Calculations with MACE-MPA-0 (MACE 0.3.16) were used to establish which pressure brings the mean nearest-neighbour distance of RuMoCN (P-6m2) to 2.162 Å, with a tolerance of 0.001 Å. At 0, 2, 4 and 6 GPa, and at no other setting, runs could be performed.

The search begins at 0 GPa, where the result is 2.168 Å. It is known that pressure usually brings the atoms closer together. With the current value too high, 4 GPa is chosen next and yields 2.158 Å. Next, 2 GPa is chosen as the available setting nearest to 2.4 GPa, where a straight line through the last two results meets the target. It gives 2.162 Å. That is close enough to 2.162 Å, and the search concludes after three runs.

Below, the complete set of runs described in this section is given in the sequence in which they were made.

```
pressure (GPa),mean nearest-neighbour distance (Å)
0,2.168
4,2.158
2,2.162
```